The question is at which biaxial strain in the (100) plane the Fermi velocity of VNi2 (Immm) reaches 3.54 ×10⁵ m/s, within 0.01 ×10⁵ m/s. Calculations with r2SCAN in VASP 6.6.1 answer it. No runs can be made at settings other than -1.5, -1, -0.5 and 0 %.

The first run is made at 0 %. It gives 3.59 ×10⁵ m/s. The first run used a setting at one end of the range. Its result was too high. Only settings on one side now remain. The next run uses -1 %. It gives 3.48 ×10⁵ m/s.

By a straight line through the last two points, the target lies near -0.45 %. -0.5 % is the nearest setting available. It yields 3.54 ×10⁵ m/s. The setting -0.5 % gives 3.54 ×10⁵ m/s. The target is met after three runs.

Below, the runs are listed in the order in which they were carried out.

```json
[
  {"strain (%)": 0, "mean Fermi velocity (×10⁵ m/s)": 3.59},
  {"strain (%)": -1, "mean Fermi velocity (×10⁵ m/s)": 3.48},
  {"strain (%)": -0.5, "mean Fermi velocity (×10⁵ m/s)": 3.54}
]
```